On the biaxial strain in the (110) plane required for a specified maximum zone-centre phonon frequency without LO shift in BaZrO3 (cubic perovskite)

At which biaxial strain in the (110) plane does the maximum zone-centre phonon frequency without LO shift of BaZrO3 (cubic perovskite) come to 479.70 cm⁻¹, within a tolerance of 3.00 cm⁻¹? Calculations with PET-MAD-S 1.6+D3(BJ), carried out in UPET, are used to answer this. Runs were possible at -1.2, 0, +1.2 and +2.4 % only, and the discussion below is confined to these settings.

A first run is made at 0 %, yielding 494.27 cm⁻¹. As the value exceeds the target and the direction of change is not yet known, a second run is carried out at +2.4 %. It gives 479.83 cm⁻¹. This lies within the tolerance, and the search therefore ends after two runs.